# Searching over the thickness of a film with (110) faces to reach a target band gap for SiO2 (I-42d)

For SiO2 (I-42d), we looked for the thickness of a film with (110) faces at which the band gap was 3.56 eV, give or take 0.01 eV. We ran PBE in VASP 6.6.1 at one setting after another. We could only run calculations at 7.1, 8.9, 10.7 and 12.5 Å, so we limited the search to these settings.

We started at 8.9 Å and got 3.61 eV. Too high. One run did not tell us the direction, so we made a second one at 10.7 Å and got 3.66 eV. The value moved in the wrong direction, so the next run was on the other side, at 7.1 Å. It gave 3.56 eV. Since this was close enough to the target of 3.56 eV, no further runs were needed.